Effect of biaxial strain in the (0001) plane on the strain normal to the plane of TiMo3CN3 (P3m1)

This section determines the biaxial strain in the (0001) plane at which TiMo3CN3 (P3m1) has a strain normal to the plane of -0.3 %, within 0.1 %, using vdW-DF-cx in SIESTA 5.4.2. For this search, the permitted settings are -1.6, -0.8, +0.8 and +1.6 % and no others.

The search begins at +1.6 %, which gives -0.7 %. Because a crystal that is stretched in a plane usually gets thinner across it, a value that is too low calls for a move toward -0.8 %. The run there gives 0.4 %. Drawing a straight line through the last two results puts the target near +0.73 %, so the next run is at +0.8 %. It gives -0.4 %. Since the result falls within the tolerance of the target, the search ends.